Target: a Fermi velocity of 10.372 ×10⁵ m/s for ZrHfN2 (P4/mmm), within 0.010 ×10⁵ m/s, reached by adjusting the pressure. Method: PBE, in CP2K 2026.2. Within this protocol, a run can be made at each of 0, 3, 6 and 9 GPa, and at no setting outside this list.

The first run, at 0 GPa, gives 10.074 ×10⁵ m/s. The starting setting was the most extreme one available, and the value it produced was too low. It follows that the answer must lie among the settings on one side only. The next step therefore takes 3 GPa, with the result 10.178 ×10⁵ m/s.

The last two runs, joined by a straight line, point to roughly 8.6 GPa. The closest setting that can be used is 9 GPa, and it yields 10.371 ×10⁵ m/s. With this the target of 10.372 ×10⁵ m/s is met within the tolerance, and the search is complete.

All runs of this procedure are summarised in the following table, in chronological order.

```
pressure (GPa)	mean Fermi velocity (×10⁵ m/s)
0	10.074
3	10.178
9	10.371
```